Among 10 crystals of space group P-4m2, one with an elastic constant C11 of 81.29 GPa within 4.00 GPa is sought. The calculations use PET-MAD-S 1.6 in UPET 0.3.1, one candidate at a time. Listed here is mean nearest-neighbour distance for the candidates, as found in earlier calculations.

| candidate | mean nearest-neighbour distance (Å) |
|---|---|
| Zr2AlSb3 | 2.9183 |
| RbSrInP2 | 2.9764 |
| Co2BrN | 1.9789 |
| Y2CuAuSb4 | 2.9419 |
| La2InAgSb4 | 3.1227 |
| Cd4TeSeS2 | 2.6104 |
| RbInPbP2 | 2.9232 |
| Ga2SbP | 2.4683 |
| RbMgInP2 | 2.7710 |
| Si3Sn | 2.4395 |

For crystals of space group P-4m2, earlier results indicate that elastic constant C11 mostly falls where mean nearest-neighbour distance is larger. The search uses this to pick candidates. The first candidate is Si3Sn, with an elastic constant C11 of 133.13 GPa. Since the result is above the target, RbMgInP2 is chosen next for its larger mean nearest-neighbour distance of 2.7710 Å. Its result is 65.80 GPa. From the last two results, a straight line points to a mean nearest-neighbour distance of about 2.6947 Å. Closest to that is Cd4TeSeS2, with 2.6104 Å, which gives 77.83 GPa. The search is complete after three runs, since this crystal meets the target.